Among 11 crystals that contain arsenic, a crystal is sought with a density of 5.489 g/cm³, within a tolerance of 0.100 g/cm³. The density of each candidate is calculated in turn with PBE+D3, using SIESTA 5.4.2.

The following table lists the candidates together with their known mean atomic mass.

| candidate | structure | mean atomic mass (u) |
|---|---|---|
| In5SbAs4 | Cm | 99.6 |
| Al5As3P2 | R3m | 42.2 |
| Mg8As4BrCl3 | R-3m | 42.5 |
| Ga4Sb2AsP | Pm | 78.5 |
| Al2GaIn2As5 | Cm | 72.8 |
| Na6AsPS8 | P-4 | 31.3 |
| K4ZnAsP | R3m | 46.8 |
| In3As2P | P3m1 | 87.5 |
| GaAlAs2 | P3m1 | 61.6 |
| In2AsP | Pca2_1 | 83.9 |
| AlIn2As3 | P3m1 | 80.2 |

The choice is guided by a trend in earlier results for crystals that contain arsenic: those with a higher mean atomic mass mostly show a higher density.

The first candidate is K4ZnAsP, for which the density comes out as 2.216 g/cm³. The result lies below the target. A candidate with a higher mean atomic mass is therefore selected, namely In3As2P, at 87.5 u, and its calculation yields 5.153 g/cm³. Drawing a straight line through the two most recent results, the target corresponds to a mean atomic mass of approximately 92.2 u. The closest remaining candidate is In5SbAs4, at 99.6 u, which gives 5.401 g/cm³. This crystal is therefore the one sought, and the search ends.